# On the biaxial strain in the (001) plane required for a prescribed minimum direct gap of HfTiO4 (I-4m2)

For HfTiO4 (I-4m2), the biaxial strain in the (001) plane is sought at which the minimum direct gap comes to 4.221 eV, with a tolerance of 0.008 eV. The runs are G0W0@PBE calculations performed in VASP. The crystal structures used here had previously been relaxed with LDA. The available runs are restricted to 0, +0.8, +1.6 and +2.4 %, and no intermediate settings can be computed.

At 0 %, the first calculation yields 4.384 eV. The search began at an extreme of the available settings. The value obtained there was too high, which leaves only settings on one side. Of these, +1.6 % is taken next and gives 4.261 eV.

A straight line through the last two runs reaches the target at about +2.12 %. The nearest available setting, +2.4 %, gives 4.224 eV. The target, 4.221 eV, is thus reached within the tolerance after three runs.